Which biaxial strain in the (110) plane gives Al2Os (I4/mmm) a volume per atom of 14.00 Å³, within 0.02 Å³? Runs with PBEsol in GPAW 26.7.0 are used to find it. Runs are available only at -1, -0.5, 0, +0.5 and +1 %.

Run one is at 0 % and gives 13.80 Å³. The last result was too low. The next setting was chosen on the side indicated by a known effect. That effect is that stretching a crystal usually gives it more volume. With +0.5 %, the value is 13.91 Å³.

A straight line through the last two results meets the target near +0.91 %. The run at +1 % gives 14.01 Å³. The search finished after three runs. The last result is within the tolerance.